Which pressure brings CS2 (rutile) to the wanted density

To find the pressure at which the density of CS2 (rutile) comes to 1.87 g/cm³ (within 0.01 g/cm³), I did a series of rVV10 calculations with Quantum ESPRESSO. Only 0, 0.5, 1, 1.5 and 2 GPa are available as settings for these runs.

Starting at 1 GPa, the calculation gave 1.81 g/cm³. With the current value too low, and given that pressure raises the density, the sensible next step was 2 GPa. It produced 1.92 g/cm³.

Drawing a straight line through the last two results puts the target near 1.55 GPa, so I went to the closest setting, 1.5 GPa, and got 1.87 g/cm³. This lands close enough to the target of 1.87 g/cm³, and the search ended after three runs.